# Search over pressure for a target volume per atom of ScCu2 (I4/mmm)

I wanted to find the pressure at which the volume per atom of ScCu2 (I4/mmm) reaches 13.020 Å³, within 0.080 Å³, using PET-OMAD-S calculations in UPET. Calculations can be carried out at 0, 5, 10 and 15 GPa and at no other setting.

Starting point: 0 GPa, result 14.524 Å³. The value so far is too high. Since pressure lowers the volume per atom, I moved to 5 GPa, which gave 13.922 Å³. That moved toward the target but fell short. Going further, to 15 GPa, gave 13.018 Å³. The result lies within the tolerance of the target, so no further runs are needed. Interpolating between the runs, exactly 13.020 Å³ would be reached at about 14.98 GPa.

The following table gives each run I performed, in the order in which it was done.

```
pressure (GPa)	volume per atom (Å³)
0	14.524
5	13.922
15	13.018
```